We need the biaxial strain in the (001) plane that brings the mean nearest-neighbour distance of Ta5Nb (P2/m) to 2.8281 Å, within 0.0020 Å. Runs are made with r2SCAN in VASP 6.6.1. The calculations cover 0, +0.5, +1 and +1.5 %. No other settings are available.

Start at 0 %. Result: 2.8495 Å.

Too high on the first run, which used an end setting. The remaining settings all lie on one side. Next: +1 %. Result: 2.8283 Å.

That meets the target of 2.8281 Å within the tolerance. No further runs are needed.